For SnSiO4 (P2), the question was at which share of Si replaced by Ge its volume per atom would equal 15.996 Å³, to within 0.030 Å³. Runs with PBE in CP2K 2026.2 were made to answer it. Only the settings 0, 33.3, 66.7 and 100 % were available for the runs.

The search began at 100 %, which gave 16.102 Å³. At the outermost setting the value was too high. This left the settings on one side only, and of these 33.3 % was taken next. It gave 15.716 Å³. A linear estimate from the last two runs put the target at about 82 %, so the next run was made at the nearest available setting, 66.7 %. It gave 15.990 Å³. The search was therefore finished, having reached 15.996 Å³ within the tolerance.